# Finding a target maximum zone-centre phonon frequency without LO shift among crystals that contain calcium

We search 13 crystals that contain calcium for a maximum zone-centre phonon frequency without LO shift of 834 cm⁻¹, within 20 cm⁻¹, calculating one candidate at a time with r2SCAN in the unnamed plane-wave code. The table lists the volume per atom of every candidate, taken from earlier calculations.

```json
[
  {"candidate": "SrCaO2", "structure": "R-3m", "volume per atom (Å³)": 15.43},
  {"candidate": "CaAlGe", "structure": "P-6m2", "volume per atom (Å³)": 22.83},
  {"candidate": "Ca2MgO3", "structure": "P-3m1", "volume per atom (Å³)": 12.25},
  {"candidate": "CaMg3Se4", "structure": "Cm", "volume per atom (Å³)": 28.38},
  {"candidate": "CaCuSb", "structure": "P6_3/mmc", "volume per atom (Å³)": 23.36},
  {"candidate": "CaNbO3", "structure": "cubic perovskite", "volume per atom (Å³)": 12.77},
  {"candidate": "CaTiF6", "structure": "Fm-3m", "volume per atom (Å³)": 17.49},
  {"candidate": "CaSn2PbO6", "structure": "P4/mmm", "volume per atom (Å³)": 13.24},
  {"candidate": "SrCaTi2O6", "structure": "I-42m", "volume per atom (Å³)": 11.55},
  {"candidate": "CaTeO4", "structure": "Cmcm", "volume per atom (Å³)": 15.27},
  {"candidate": "Ca2In2O5", "structure": "C2/c", "volume per atom (Å³)": 13.69},
  {"candidate": "Ca2MgTe3", "structure": "Cc", "volume per atom (Å³)": 40.52},
  {"candidate": "CaMg2ZnCd2O6", "structure": "Cm", "volume per atom (Å³)": 14.07}
]
```

Among crystals that contain calcium, a larger volume per atom mostly goes with a lower maximum zone-centre phonon frequency without LO shift, according to earlier results. This guides our next pick.

1. We start with CaTiF6, whose maximum zone-centre phonon frequency without LO shift comes out at 655 cm⁻¹.
2. The value is too low. Next comes SrCaTi2O6, whose volume per atom of 11.55 Å³ is smaller, and it gives 830 cm⁻¹.

That value matches the target, 834 cm⁻¹, and the search ends after two runs.